Selecting one of the crystals of space group Cmcm that contain oxygen by mean nearest-neighbour distance

I looked among 9 crystals of space group Cmcm that contain oxygen for a mean nearest-neighbour distance of 2.5161 Å, within 0.0200 Å. The mean nearest-neighbour distance was calculated for one candidate after another, with WC in SIESTA 5.4.2. For all candidates, the mean atomic mass was known beforehand. It is listed here.

```
candidate,mean atomic mass (u)
CaCuSeO,49.6
Ga2O3,37.5
SrCuO2,45.8
MgSiO3,20.1
SrZnO2,46.2
CaCuSO,37.9
BaBiClO2,82.8
BaSbClO2,65.3
BaZnO2,58.7
```

I relied on a trend seen in earlier results for crystals of space group Cmcm that contain oxygen: where the mean atomic mass is higher, the mean nearest-neighbour distance is mostly larger as well.

My first calculation was for MgSiO3. The result is 1.8555 Å. The result lies below the target, so the next candidate was BaBiClO2, with a higher mean atomic mass of 82.8 u. Its result is 2.5225 Å. I therefore take this crystal as the answer to the search, after two runs in total.